### Which of the crystals of space group I4_1/a has the effective hole mass we are after?

Which of 11 crystals of space group I4_1/a has an effective hole mass of 1.63 mₑ, within 0.20 mₑ? We calculate the effective hole mass with PBEsol in GPAW, one candidate at a time. The following table shows the minimum direct gap for all candidates, known from earlier calculations.

| candidate | minimum direct gap (eV) |
|---|---|
| VAlO4 | 2.0 |
| SrWS4 | 1.1 |
| AuReO4 | 0.9 |
| BaMoS4 | 1.0 |
| KClO4 | 5.6 |
| CaWSe4 | 0.4 |
| BaMoSe4 | 0.5 |
| KBrO4 | 3.1 |
| HfSnO4 | 3.1 |
| CaSeO4 | 3.5 |
| CaMoS4 | 0.4 |

To choose the next candidate, we use a trend seen in earlier results for crystals of space group I4_1/a: those with a larger minimum direct gap mostly have a larger effective hole mass. For SrWS4, our first candidate, the calculation gives 1.28 mₑ. Since we are below the target, we move to a larger minimum direct gap and try VAlO4, with a minimum direct gap of 2.0 eV. This gives 1.50 mₑ. The result is within the tolerance, and this crystal is the one the search was after.